Finding the crystal among crystals of space group Pmm2 that contain niobium with the wanted density of states near the Fermi level

Among 16 crystals of space group Pmm2 that contain niobium, we are looking for a density of states near the Fermi level of 0.782 states/eV per atom, within 0.020 states/eV per atom, calculating one candidate after another with r2SCAN in VASP 6.6.1. The table below collects the volume per atom of each candidate, taken from earlier calculations.

| candidate | volume per atom (Å³) |
|---|---|
| TiTa2NbSi4 | 15.6 |
| HfTiNb2N4 | 10.6 |
| ZrNbW2N4 | 10.7 |
| Ti3NbSi4 | 15.1 |
| NbCrSiC | 12.4 |
| ZrHfNb2N4 | 11.2 |
| NbPtIrMo5 | 15.7 |
| TiNbMo2Si4 | 14.9 |
| HfNbW2Si4 | 15.8 |
| Sc2HfNbAg4 | 18.9 |
| TaNbC2 | 11.6 |
| Sc2TiNbAg4 | 18.5 |
| Nb2WMoAs4 | 16.9 |
| TiNbN2 | 10.3 |
| ScHf2Nb | 21.5 |
| Sc2ZrNbAg4 | 19.1 |

For crystals of space group Pmm2 that contain niobium, past results suggest that a higher density of states near the Fermi level usually comes with a larger volume per atom. We pick candidates with that in mind.

Starting with TiTa2NbSi4, we get a density of states near the Fermi level of 0.411 states/eV per atom. To bring the value up to the target, we chose a crystal with a larger volume per atom, namely ScHf2Nb at 21.5 Å³. The result is 0.795 states/eV per atom. That matches the target of 0.782 states/eV per atom, so this crystal is our answer and the search is done.